## Finding the pressure that gives GeSn2N4 (Pm) a target lattice parameter c

The task is to find the pressure at which GeSn2N4 (Pm) has a lattice parameter c of 8.48 Å, to within 0.01 Å. The calculations use PBEsol in the unnamed plane-wave code. We can only run the calculation at the following settings: 0, 2, 4 and 6 GPa.

At 4 GPa, the starting point, the result is 8.30 Å.

At this point the value is too low. Recall that pressure usually shortens the lattice parameters. Following this, we move to 0 GPa, which gives 8.48 Å.

Since this lies within the tolerance, we stop here.